### Looking through films that contain arsenic for a given ionisation energy

Which of 11 films that contain arsenic has an ionisation energy of 5.38 eV, within 0.10 eV? We calculate the ionisation energy for one candidate at a time with PBEsol+D3(BJ) in SIESTA 5.4.2. All structures used here had first been relaxed with PBEsol.

The following table summarises what earlier calculations tell us about the band gap of each candidate.

| candidate | crystal structure | film | band gap (eV) |
|---|---|---|---|
| In5Sb3AsP(11-20) | R3m | 8.9 Å | 0.90 |
| In5As2P3(11-20) | R3m | 6.3 Å | 0.50 |
| K4ZnAs2(11-20) | R-3m | 11.4 Å | 0.61 |
| Ga2AsP(11-20) | R3m | 7.8 Å | 1.07 |
| AlIn4As5(11-20) | R3m | 8.5 Å | 1.14 |
| Ga3As2P(100) | Pmn2_1 | 7.9 Å | 1.06 |
| KSr2AsI2(11-20) | P-6m2 | 9.0 Å | 0.91 |
| Al3GaInAs5(100) | Imm2 | 4.1 Å | 1.56 |
| Al2B2SbAs3(010) | Cm | 3.7 Å | 1.35 |
| Al3SbAs2(100) | Imm2 | 4.1 Å | 1.76 |
| Al2GaIn2As5(11-20) | R3m | 4.1 Å | 1.74 |

To choose the next candidate, we rely on a trend seen in earlier results for films that contain arsenic: a larger band gap mostly comes with a higher ionisation energy.

The first candidate is Ga3As2P(100), and its ionisation energy comes out as 5.02 eV. The result is below the target, so we pick a crystal with a larger band gap. AlIn4As5(11-20), at 1.14 eV, gives 5.01 eV. For AlIn4As5(11-20) the result moved the wrong way, against the rule of thumb, which shows that the band gap does not settle everything. The search continues. To bring the result up, we choose Al2B2SbAs3(010), whose band gap is larger at 1.35 eV. The calculation gives 5.23 eV. The straight line through the last two results meets the target at a band gap of about 1.49 eV, so Al3GaInAs5(100), with 1.56 eV, comes next. It gives 5.18 eV. Al3GaInAs5(100) takes us further from the target, which the rule of thumb does not predict. The band gap alone does not decide the outcome, so the search goes on. To bring the result up, we choose Al2GaIn2As5(11-20), whose band gap is larger at 1.74 eV. The calculation gives 5.29 eV. This is the crystal we were looking for, and the search ends here.